### Tuning the minimum direct gap of Ta3VO10 (Pm) by biaxial strain in the (001) plane

Task: find the biaxial strain in the (001) plane at which the minimum direct gap of Ta3VO10 (Pm) reaches 1.60 eV, within 0.01 eV. Calculations with PBEsol in Quantum ESPRESSO answer this. The available settings are -1.6, -0.8, 0 and +1.6 %, and nothing in between can be run.

Run one: -1.6 %, giving 1.71 eV. Already at an end of the range, the first run gave a value that is too high. That leaves settings on one side only. Next is -0.8 %, which gives 1.66 eV. By a linear estimate, the target lies near +0.16 %. The next run uses the nearest setting, 0 %, and returns 1.60 eV. Here the search ends, since the result is within the tolerance.

Listed here in chronological order are all the runs just described.

| strain (%) | minimum direct gap (eV) |
|---|---|
| -1.6 | 1.71 |
| -0.8 | 1.66 |
| 0 | 1.60 |